### Looking through crystals of three elements for a given band gap

We look among 13 crystals of three elements for one with a band gap of 4.1 eV, within 0.2 eV. The band gap is calculated with HSE03 in VASP, one candidate after another. Before these calculations, the structures were relaxed with a different method, PBE.

For every candidate we already know the mean atomic mass, as given in the following table.

```
candidate          mean atomic mass (u)
InAuSb2 (P3m1)                    138.8
Rb6BiAs (P4/mmm)                   99.6
In2AsP (P-4m2)                     83.9
In3AsP2 (P3m1)                     80.2
ZrTiO4 (I4_1/amd)                  33.8
InAlN2 (Pmn2_1)                    42.5
TiSnO4 (Pnc2)                      38.4
HfTaO4 (P2_1/c)                    70.6
YInN2 (P4/nmm)                     57.9
GaAl3N4 (Pm)                       25.8
Mn2P2O7 (C2/m)                     25.8
LuInO3 (Pnma)                      67.6
ZrHf3O8 (I-42m)                    62.9
```

We know from earlier results that, within crystals of three elements, a higher mean atomic mass usually comes with a smaller band gap, and we let this guide the choice. The first candidate is GaAl3N4. Its band gap is 4.5 eV. The result lies above the target, and we therefore turn to a crystal with a higher mean atomic mass: TiSnO4, whose mean atomic mass is 38.4 u. It gives 4.2 eV. The result agrees with the target within the tolerance, so the search ends with this crystal.